Which of 13 crystals of four elements has a Young's modulus of 66.68 GPa, within 10.00 GPa? The Young's modulus is calculated with PET-MAD-S 1.6 in UPET, one candidate at a time.

The following table gives the volume per atom for every candidate, taken from earlier calculations.

```
candidate    structure  volume per atom (Å³)
AlGaCu2Te4         I-4                27.426
LiInW2O6         Fm-3m                12.100
CoPtSeO            R3m                13.632
YSc2InAs4       I4/mmm                22.494
Si2Ge2SnC           Cm                18.727
Zr2HfTi2N5        Immm                11.097
Na8Li3InPb4      P-6m2                28.601
GaIn2As2N        I-4m2                21.781
V2W2Si5Ge3          Pm                13.561
Y2Sc5AlN8       P4/mmm                11.900
CsSnI2Cl          Pmmm                42.293
MgSnPbSe3         P3m1                25.837
Al2InB3N6           Cm                 9.043
```

For crystals of four elements, earlier work suggests a general tendency: where the volume per atom is larger, the Young's modulus is mostly lower. The search makes use of this.

Calculated first, GaIn2As2N has a Young's modulus of 96.08 GPa.

The result exceeds the target, and the search turns to a larger volume per atom. The choice is MgSnPbSe3, at 25.837 Å³, which yields 69.08 GPa.

That matches the target of 66.68 GPa, so this crystal is the one being looked for.